Among 15 crystals that contain antimony, one is sought whose mean nearest-neighbour distance is 2.977 Å, within 0.030 Å. Each candidate is calculated in turn, using RPBE in GPAW. For each candidate, the known mean atomic mass is listed below.

| candidate | structure | mean atomic mass (u) |
|---|---|---|
| NaSbF4 | R-3m | 36.8 |
| Al5InSb6 | P3m1 | 81.7 |
| AlGa2Sb3 | I-4m2 | 88.6 |
| B2SbAs | P-4m2 | 54.6 |
| In2SbAs | P3m1 | 106.6 |
| ScSb | rock salt | 83.4 |
| Ga2SbAs | P-4m2 | 84.0 |
| Ag2AuSb | P3m1 | 133.6 |
| Ga2SbAs | P3m1 | 84.0 |
| Al2SbAs | P3m1 | 62.7 |
| GaInSb2 | P3m1 | 107.0 |
| GaAlSb2 | P-4m2 | 85.1 |
| Al2InSbAs2 | I-4m2 | 73.4 |
| AlGa2Sb2N | I-4m2 | 70.7 |
| AlInSbAs | Pm | 84.6 |

The choice is guided by earlier results. For crystals that contain antimony, those with a higher mean atomic mass mostly show a larger mean nearest-neighbour distance.

The first calculation is for B2SbAs. Its mean nearest-neighbour distance is 2.172 Å.

This falls short of the target. The next crystal, Ag2AuSb, has a higher mean atomic mass of 133.6 u. Its result is 2.974 Å.

This crystal is the one sought. The search took two runs.